Searching crystals of space group P4/nmm for a target shear modulus

We search among 13 crystals of space group P4/nmm for one with a shear modulus of 17.6 GPa within 4.0 GPa, computing one candidate at a time with PBEsol in the unnamed code.

Earlier calculations give the mean nearest-neighbour distance for every candidate, as the following table shows.

```
candidate  mean nearest-neighbour distance (Å)
NaMgSb                                   2.978
LiMgSb                                   2.808
ZrNiGe2                                  2.552
ZrVN                                     2.088
LaMgBN                                   1.956
NiAg2Sn                                  2.698
TiCuW                                    2.618
ZrTiSi                                   2.689
HfNbN                                    2.169
TiCuMo                                   2.609
BaCuTe2                                  2.794
KLaMoO4                                  2.127
LiMgAs                                   2.611
```

Among crystals of space group P4/nmm, a larger mean nearest-neighbour distance has mostly gone together with a lower shear modulus in earlier results, and the search makes use of this.

1. For KLaMoO4, the first candidate, we obtain a shear modulus of 43.8 GPa.
2. Since the result is too high, we go to a larger mean nearest-neighbour distance: HfNbN, at 2.169 Å, gives 112.3 GPa.
3. The result for HfNbN moves away from the target, against the rule of thumb. The mean nearest-neighbour distance is not all that counts. We continue the search. Since the result is too high, we go to a larger mean nearest-neighbour distance: NaMgSb, at 2.978 Å, gives 16.3 GPa.

With its value inside the tolerance around the target of 17.6 GPa, this crystal completes the search after three runs.